The question here is which isotropic strain gives SiO2 (rutile) a band gap of 4.7 eV, within 0.1 eV. It is answered by a series of PBE calculations in the unnamed code. Calculations are available only at the settings -0.91, -0.62, 0, +0.92 and +1.9 %.

The search begins at 0 %, where the result is 5.0 eV. This is too high. A single run does not show which way the setting should move, so a second run is made at -0.91 %. It gives 5.5 eV. The last two results, joined by a straight line, point to about +0.55 %. Since the nearest available setting is +0.92 %, the next run is made there. It gives 4.6 eV. This is close enough to the target of 4.7 eV, and the search stops.